Finding the share of Se replaced by Te that gives GaAg2BSe4 (I-4) a set formation energy

Goal: a formation energy of 0.04 eV/atom ± 0.01 eV/atom for GaAg2BSe4 (I-4), by varying the share of Se replaced by Te. Calculations: PBEsol+D3, SIESTA 5.4.2. The calculations can be run at 0, 25, 50, 75 and 100 % and at no other setting.

The run at 0 % comes out at −0.24 eV/atom. Since the first run, at an end setting, already gave a value that is too low, only one side is left. Next: 25 %, giving −0.17 eV/atom.

Right direction, not far enough, so 50 % is next: −0.10 eV/atom. Drawing a straight line through the last two results gives roughly 100 %. The closest setting, 100 %, yields 0.04 eV/atom. This lies within the tolerance. Done after four runs.

The runs are listed below in the order in which they were made.

| share replaced (%) | formation energy (eV/atom) |
|---|---|
| 0 | −0.24 |
| 25 | −0.17 |
| 50 | −0.10 |
| 100 | 0.04 |